### Candidates among crystals of space group Cm with a prescribed shear modulus

Among 10 crystals of space group Cm, a crystal with a shear modulus of 47 GPa, within 6 GPa, is sought. Calculations with PET-MAD-S 1.6 in UPET are carried out for one candidate after another. Values of the volume per atom from earlier calculations are given below for all candidates.

```
candidate,volume per atom (Å³)
Al3GaIn2Sb6,31.129
CuAgSnSe3,25.496
SrTaNb2C6,12.550
AlIn5AsPN4,17.689
Al2In4Sb3As3,29.558
WMoSi3Ge,13.729
VW3Si6Ge2,13.561
TaW2Mo2,16.211
Al6Sb5As,28.363
Li3Cd3Ag6Sn4,19.389
```

Among crystals of space group Cm, a larger volume per atom has mostly been found together with a lower shear modulus in earlier results, and the selection was guided accordingly.

The calculation for the first candidate, Al6Sb5As, yields 29 GPa.

The last value lies below the target. Moving to a smaller volume per atom, CuAgSnSe3 (25.496 Å³) is calculated, and 16 GPa is obtained.

The result for CuAgSnSe3 does not follow the rule of thumb and lies further from the target. Other factors besides the volume per atom evidently play a part. The search continues. With the result too low, Li3Cd3Ag6Sn4 is taken next, as its volume per atom of 19.389 Å³ is smaller. It gives 20 GPa.

A crystal with a smaller volume per atom is required, as the last value is too low. TaW2Mo2, whose volume per atom is 16.211 Å³, yields 100 GPa.

A straight line through the last two results puts the target at a volume per atom of about 18.316 Å³. Of the remaining candidates, AlIn5AsPN4 comes closest with 17.689 Å³, and it gives 44 GPa.

The target 47 GPa is thereby met, so this crystal was taken as the one looked for.